SrCl2 (fluorite): setting the volume per atom by changing the share of Sr replaced by Ba

For SrCl2 (fluorite), the share of Sr replaced by Ba is changed until the volume per atom is 28.581 Å³, within 0.200 Å³. All runs are done with PBEsol in VASP 6.6.1. Only the values 0, 25, 50, 75 and 100 % can be sampled in the calculations.

The starting point is 75 %. It gives 30.462 Å³.

Too high so far. To find the direction, a second run is made at 25 %, giving 28.537 Å³. The result is within the tolerance, so the search stops. In total we made two runs.